Locating, among crystals with the zinc-blende structure, a crystal of given minimum direct gap

The question here is which of 10 crystals with the zinc-blende structure has a minimum direct gap of 3.33 eV, to within 0.08 eV. I calculated the minimum direct gap of the candidates one after another with HSE03, using VASP. The structures used here had been relaxed with r2SCAN in advance. The mean atomic mass of each candidate is already known and is listed in the table below.

```
candidate,mean atomic mass (u)
SnC,65
GeC,42
MgS,28
BP,21
AgI,117
BN,12
SiGe,50
ZnS,49
BAs,43
BSb,66
```

For crystals with the zinc-blende structure, previous results indicate that the minimum direct gap is mostly smaller when the mean atomic mass is higher. This guided my selection.

The search opened with BP, which yielded 4.15 eV. With the result too high, I selected MgS, which has a higher mean atomic mass of 28 u. It yielded 4.30 eV. For MgS the value moved away from the target rather than toward it. The mean atomic mass therefore does not account for everything, but I kept using it as a guide. With the result too high, I selected BAs, which has a higher mean atomic mass of 43 u. It yielded 3.93 eV. A linear estimate from the last two results places the target near a mean atomic mass of 67 u. The nearest remaining candidate is BSb, with 66 u, which gave 3.29 eV. The crystal thus meets the criterion, and the search was complete after four runs.